A crystal with a minimum direct gap of 2.5 eV, to within 0.1 eV, is to be found among 14 crystals that contain cadmium. Each candidate is calculated in turn with r2SCAN+D4 in VASP. For all candidates, the mean atomic mass is known beforehand. The values are listed below.

| candidate | structure | mean atomic mass (u) |
|---|---|---|
| RbCdCO3F | P-6m2 | 39.6 |
| MgCd2S3 | P3m1 | 57.6 |
| CdHgI2Br2 | Pmm2 | 121.1 |
| CsCdCO3F | P-6m2 | 46.3 |
| Zn4CdSe2S3 | R3m | 62.8 |
| ZnCdTe2 | R3m | 108.2 |
| Cd6TeSe3S2 | P3m1 | 91.9 |
| Cd3H4O5 | P-3m1 | 35.1 |
| Zn2Cd2Te3Se | R3m | 102.2 |
| CdO | P4_2/mnm | 64.2 |
| MgCd2Te2Se | Cm | 97.2 |
| CdS | wurtzite | 72.2 |
| Cd2HgTe3 | P3m1 | 134.7 |
| NaCdCO3F | P-6m2 | 30.6 |

The choice was guided by earlier results for crystals that contain cadmium, in which the minimum direct gap is mostly smaller where the mean atomic mass is higher.

First, CsCdCO3F is calculated, giving a minimum direct gap of 2.1 eV. A crystal with a lower mean atomic mass is required, as the last value is too low. NaCdCO3F, whose mean atomic mass is 30.6 u, yields 2.9 eV. A straight line through the last two results puts the target at a mean atomic mass of about 38.5 u. Of the remaining candidates, RbCdCO3F comes closest (39.6 u), and it gives 2.4 eV. The target 2.5 eV is thereby met, so this crystal was taken as the one looked for.